This section looks for a crystal among 13 crystals that contain cadmium whose minimum direct gap is 3.1 eV, give or take 0.1 eV. Candidates are calculated one by one with r2SCAN in GPAW 26.7.0. Before these calculations, all structures were relaxed with PBEsol.

Each candidate's mean atomic mass is known in advance, as the following table shows.

```
candidate	mean atomic mass (u)
ZnCdTe2 (R3m)	108.25
Cd5HgTe4Se2 (P3m1)	119.25
ZnCd2Te3 (Imm2)	112.17
MgCdSeS (Pmm2)	61.94
Zn7CdTe2S6 (P3m1)	63.60
CdPbS2 (R-3m)	95.93
Cd2SeS (P3m1)	83.96
Cd4Te2SeS (P3m1)	101.98
Ga4CdSnO8 (F-43m)	45.57
In2CdS4 (spinel)	67.18
MgSc2Ga2CdO8 (Pm)	35.29
KCdCl3 (cubic perovskite)	51.57
MgZn2CdO4 (Pm)	41.43
```

Looking at earlier results for crystals that contain cadmium, a higher mean atomic mass usually comes with a smaller minimum direct gap. The search makes use of this. The first candidate is Cd5HgTe4Se2, with a minimum direct gap of 0.3 eV. That is too low, so we turn to a crystal with a lower mean atomic mass: MgSc2Ga2CdO8, whose mean atomic mass is 35.29 u. It gives 3.1 eV. This is the crystal we were looking for, so the search stops here.